Finding the biaxial strain in the (001) plane that gives Si2N2O (Cmc2_1) a chosen band gap

The biaxial strain in the (001) plane is varied until the band gap of Si2N2O (Cmc2_1), calculated with PBEsol in VASP, lies within 0.02 eV of 5.23 eV. The choice is limited to -2.4, -1.6, -0.8 and 0 %, since runs are possible only there.

At 0 %, the first run gives 4.94 eV.

Too low at the end of the range: the first run leaves only one side to search. Running −1.6 % next gives 5.18 eV.

Since the last step fell short, the search moves on to −2.4 %, which gives 5.30 eV.

The search ends without a match. Settings −2.4 % and −1.6 % are neighbours whose results enclose 5.23 eV, yet both miss the tolerance. The best available is −1.6 % (5.18 eV), and interpolating between the two gives about −1.93 %.

The table below lists all runs in the order in which they were made.

```
strain (%)	band gap (eV)
0	4.94
-1.6	5.18
-2.4	5.30
```